The biaxial strain in the (001) plane is sought at which LiC (Immm) has a band gap of 3.257 eV, with a tolerance of 0.020 eV. Calculations with PBE+D3(BJ) in SIESTA decide the question. Calculations are available only at the following settings: 0, +1.5, +3 and +4.5 %.

The first run, at +4.5 %, gives 3.321 eV. An extreme setting was used first and gave a value above the target. The search is thus confined to the settings on the opposite side, of which +3 % is taken next. It yields 3.246 eV. The result lies within the tolerance, so the search ends here.